**Search over share of Ge replaced by P for a chosen distance to the site's neighbours of GeSn (Pm)**

The distance to the site's neighbours of GeSn (Pm) depends on the share of Ge replaced by P, and PBEsol runs in GPAW are used to find where it reaches 2.51 Å, within 0.01 Å. Only the settings 0, 6.25, 12.5 and 25 % are supported for runs.

A first calculation at 6.25 % gives 2.56 Å. This is too high, and one run does not show which way to go. A second run at 12.5 % gives 2.54 Å. From the last two runs, a linear estimate places the target at about 21.9 %. At 25 %, the nearest setting available, the result is 2.52 Å. With this result inside the tolerance, the workflow finishes after three runs.